# Worked example: the pressure at which VGaS4 (Cmmm) reaches a given density

Worked exercise: using MACE-MPA-0 in MACE 0.3.16, determine the pressure for which the density of VGaS4 (Cmmm) equals 3.897 g/cm³ to within 0.020 g/cm³. Runs are available at 0, 3, 6 and 12 GPa only, so the answer must be sought among these settings.

At 12 GPa the calculation gives 4.149 g/cm³. It is known that pressure raises the density. With the present result too high, that points us towards 6 GPa, and the calculation there gives 3.950 g/cm³.

A linear estimate from the last two runs puts the target at roughly 4.4 GPa. The nearest setting we can use is 3 GPa, and there the result is 3.829 g/cm³. No available setting meets the tolerance. The target, 3.897 g/cm³, falls between the results at the neighbouring settings 3 GPa and 6 GPa, and the nearer of them is 6 GPa, giving 3.950 g/cm³. Interpolating linearly between the two, we would reach the target at roughly 4.7 GPa.